A density of states near the Fermi level of 0.761 states/eV per atom, within 0.020 states/eV per atom, is to be found among 11 films that contain titanium. Calculations with PBEsol in GPAW 26.7.0 are carried out for one candidate at a time. From earlier calculations, the mean nearest-neighbour distance is known for each of the candidates. The table below gives these values.

\begin{tabular}{lrrr}
\hline
candidate & crystal structure & film & mean nearest-neighbour distance (Å) \\
\hline
TiS(11-20) & WC type & 9.7 Å & 2.42 \\
TiNiSiGe(100) & Pmn2\_1 & 7.7 Å & 2.41 \\
TiSi2(001) & Cmcm & 10.7 Å & 2.47 \\
TiIrSi2(010) & P2\_1/m & 6.0 Å & 2.41 \\
Ti2Sn(11-20) & P6\_3/mmc & 4.7 Å & 2.74 \\
TiNbGe2(100) & Cmmm & 7.2 Å & 2.61 \\
TiCu2Au(110) & P4/mmm & 8.9 Å & 2.58 \\
TiMoC(100) & I-4m2 & 4.2 Å & 2.05 \\
TiRu(110) & CsCl type & 4.3 Å & 2.50 \\
ZrTiSi4(110) & F222 & 8.5 Å & 2.54 \\
Ti2Al3Co(110) & P4mm & 8.2 Å & 2.54 \\
\hline
\end{tabular}

For films that contain titanium, a larger mean nearest-neighbour distance has mostly been found to go with a higher density of states near the Fermi level in earlier results, and the choice of the next candidate is guided accordingly.

1. A value of 0.883 states/eV per atom results for TiCu2Au(110), the first candidate.
2. The value is too high. The next candidate is therefore TiRu(110), whose mean nearest-neighbour distance is smaller, at 2.50 Å, and for which 0.752 states/eV per atom is obtained.

This crystal meets the target of 0.761 states/eV per atom within the tolerance and is thus the one that was sought. The search required two runs.